The task is to find the biaxial strain in the (100) plane at which CuSbS2 (Pnma) has a strain normal to the plane of 1.2 %, to within 0.1 %. Calculations with r2SCAN, run in the unnamed code, are used for this. Only the settings -2.4, -1.2, +1.2 and +2.4 % can be computed.

At −1.2 %, the starting point, the result is 0.5 %.

The value so far is too low. Since a crystal that is stretched in a plane usually gets thinner across it, the next setting is −2.4 %, which gives 1.2 %.

The target is reached within the tolerance after two runs, and the search ends here.